At which strain along [11-20] under uniaxial stress does Al5GaP6 (P31m) reach a volume per atom of 21.67 Å³, within 0.01 Å³? We determine this by GFN1-xTB calculations with tblite 0.8.0. No settings other than -0.5, 0, +0.5 and +1 % can be used for a run.

We begin with -0.5 %, which yields 21.55 Å³. Known from physics: stretching a crystal usually gives it more volume. With the current value too low, the search moves to 0 % and obtains 21.60 Å³. A straight line through the last two runs reaches the target at about +0.70 %. The nearest available setting is +0.5 %, which gives 21.66 Å³. That is close enough to the target, and no further run is needed.

Below, the runs described in this section are listed in the order in which they were done.

```
strain (%)  volume per atom (Å³)
-0.5                       21.55
0                          21.60
0.5                        21.66
```